The task is to find the strain along [010] under uniaxial stress at which the band gap of Bi3Se4Br (C2/m) reaches 1.09 eV, within 0.01 eV. Calculations with BLYP+D3(BJ) in SIESTA answer this. Before these calculations, all structures were relaxed with PBEsol. Calculations are available only at -1.6, -0.8, 0, +0.8 and +1.6 %.

The starting point is -1.6 %. There the value is 1.12 eV. The first run used an extreme setting. Its value was too high. Only settings on one side remain. The next run uses 0 %. It gives 1.05 eV.

A straight line through the last two runs reaches the target at about -0.91 %. The nearest available setting is -0.8 %. It gives 1.09 eV. The result matches the target of 1.09 eV within the tolerance. No further run is needed.

The table below lists all runs described above, in the order in which they were made.

| strain (%) | band gap (eV) |
|---|---|
| -1.6 | 1.12 |
| 0 | 1.05 |
| -0.8 | 1.09 |